This entry records the search for the biaxial strain in the (001) plane at which the mean nearest-neighbour distance of Zn3CdHgSe5 (Imm2) reaches 2.5248 Å, within 0.0010 Å. Each run is a Stillinger-Weber calculation performed in LAMMPS. Calculations are available only at the following settings: 0, +1, +2 and +3 %.

The search begins at 0 %, where the result is 2.4987 Å. So far the result is too low. It is known that stretching a crystal usually moves its atoms apart. The search therefore moves to +2 %, which yields 2.5162 Å. A straight line through the last two runs reaches the target at about +3.0 %. The nearest available setting is +3 %, which gives 2.5252 Å. With this result inside the tolerance, the search is complete after three runs.